Calculations with PBE+D3(BJ) in GPAW, one candidate at a time, are used to find which of 9 crystals of two elements has a density of 8.357 g/cm³, allowing 0.200 g/cm³.

The mean atomic mass of all candidates is already available and is shown below.

```json
[
  {"candidate": "WS2 (P6_3/mmc)", "mean atomic mass (u)": 83},
  {"candidate": "TiSe (CsCl type)", "mean atomic mass (u)": 63},
  {"candidate": "Al2O3 (P-6m2)", "mean atomic mass (u)": 20},
  {"candidate": "InAs (zinc blende)", "mean atomic mass (u)": 95},
  {"candidate": "HoSe (rock salt)", "mean atomic mass (u)": 122},
  {"candidate": "PbTe (CsCl type)", "mean atomic mass (u)": 167},
  {"candidate": "MgS (rock salt)", "mean atomic mass (u)": 28},
  {"candidate": "TiSi (Cmmm)", "mean atomic mass (u)": 38},
  {"candidate": "TiS2 (CdI2 type)", "mean atomic mass (u)": 37}
]
```

Past results for crystals of two elements suggest that a higher mean atomic mass mostly comes with a higher density. The search leans on that tendency when picking candidates.

The calculation begins with PbTe and returns 9.198 g/cm³. The value lies above the target. A lower mean atomic mass is needed, and HoSe, with 122 u, gives 8.480 g/cm³. This is within the tolerance of the target value, so this crystal is the answer.